# Setting the strain along [0001] under uniaxial stress to obtain a given volume per atom for TiMoC (P3m1)

To find where the volume per atom of TiMoC (P3m1) equals 12.269 Å³ within 0.005 Å³, we vary the strain along [0001] under uniaxial stress and calculate each setting with PBEsol in VASP. We compute this quantity only at -0.5, 0, +0.5 and +1 %.

The first run, at 0 %, gives 12.307 Å³.

So far the value is too high. The known trend that stretching a crystal usually gives it more volume points toward -0.5 %, and the run there produces 12.272 Å³. This result lies within the tolerance, and the search ends.